### Finding a crystal with a chosen effective electron mass among crystals that contain yttrium

Which of 11 crystals that contain yttrium has an effective electron mass of 0.952 mₑ, within 0.030 mₑ? To answer this, candidates are calculated one after another with PBEsol in VASP. For each candidate, the band gap was already available from earlier calculations:

| candidate | structure | band gap (eV) |
|---|---|---|
| YTlS2 | R-3m | 1.35 |
| YTaGe2O6 | Fm-3m | 1.30 |
| Y2ScInF12 | I-42m | 5.48 |
| YAlB2N4 | R3m | 1.53 |
| Y3AlSi6N8O6 | Cm | 2.35 |
| Y2AlGa2N5 | R-3m | 0.90 |
| Y3Al2InN6 | P31m | 1.19 |
| Y3BiSeSO4 | Amm2 | 1.97 |
| YInSeO | R3m | 1.06 |
| YSc3In2N6 | Pmmm | 0.63 |
| YSc2GaN4 | P2/m | 0.40 |

The next candidate was chosen using a trend from earlier results for crystals that contain yttrium: a larger band gap mostly goes with a larger effective electron mass. Starting with Y3AlSi6N8O6, the calculated effective electron mass is 0.514 mₑ. The result is below the target, so we choose a crystal with a larger band gap, namely Y2ScInF12 (5.48 eV). It gives 0.957 mₑ. This crystal is therefore the one the search was looking for.